The target is a volume per atom of 33.005 Å³, within 0.800 Å³, and the candidates are 13 crystals that contain cadmium. Calculations with PBEsol in the unnamed code are run for one of them at a time. The table below lists the known mean atomic mass of each candidate.

| candidate | structure | mean atomic mass (u) |
|---|---|---|
| AlCd2AgTe4 | Amm2 | 109 |
| Zn3CdO4 | Pm | 47 |
| ZnCd2O3 | P-3m1 | 56 |
| Mg2ZnCdS4 | P3m1 | 44 |
| ZnCd7Te8 | P3m1 | 117 |
| CdCu2SiSeO3 | Cm | 49 |
| Mg4Cd4Te3SeS4 | Imm2 | 71 |
| LiCdAuSn | F-43m | 109 |
| Ti12TlCd2Sn | P-6m2 | 70 |
| Mg2CdSe3 | Cc | 66 |
| MnAlCdAgO4 | I-4 | 46 |
| Be2Cd2Te3Se | C2 | 88 |
| CaZnCd2O4 | P3m1 | 49 |

Among crystals that contain cadmium, a higher mean atomic mass has mostly gone with a larger volume per atom in earlier results. We use this to decide which candidate to try. The search begins with LiCdAuSn, whose volume per atom turns out to be 18.756 Å³. We are below the target, so we move to a higher mean atomic mass and take ZnCd7Te8 (117 u). The result is 33.324 Å³. That matches the target of 33.005 Å³, so this crystal is the one sought.